The goal is a volume per atom of 33.1 Å³ for InAs (zinc blende), within 0.3 Å³. We look for the share of As replaced by Sb that gives it. The runs use PBE in Quantum ESPRESSO 7.5. Nothing between the listed points is computed. The available settings are 0, 25, 50, 75 and 100 %.

The first run is at 0 %. It gives 29.6 Å³. At the extreme setting used first, the computed value is too low. The remaining settings lie on a single side, and 50 % is taken next. It gives 33.0 Å³. That result falls inside the tolerance. The search ends here, with two runs in total.